This search looks for the strain along the line at right angles to a shortest lattice vector under uniaxial stress that gives Pb2SeS (single layer) a minimum direct gap of 1.429 eV, to within 0.008 eV. Each run is an LDA calculation in GPAW. The calculations used structures relaxed beforehand with PBE. Runs can be made at -2, -1, 0, +1 and +2 % only.

A first calculation at −1 % yields 1.306 eV. The value is below the target. The direction is not yet known, so a second run follows at −2 %. The result is 1.264 eV. The last two runs define a straight line. It meets the target at about +1.9 %. The next run is at +2 %, the nearest setting. The result is 1.427 eV. The value is within the tolerance of the target, so the search stopped.